For Sc5C3N (P6_3mc), we look for the pressure that brings the mean nearest-neighbour distance to 2.109 Å, allowing a tolerance of 0.001 Å. Each run is a calculation with PBEsol in Quantum ESPRESSO. It is worth stating the constraint explicitly: the only settings available for runs are 0, 1.5, 3 and 6 GPa.

Starting at 0 GPa, we find 2.130 Å. The value so far is too high. Since pressure usually brings the atoms closer together, the next setting should lie on the side this indicates, and so we take 3 GPa, which gives 2.119 Å. A linear estimate from the last two runs puts the target at roughly 5.7 GPa. The nearest setting is 6 GPa, which gives 2.109 Å. The result is close enough to the target of 2.109 Å, and no further runs are needed.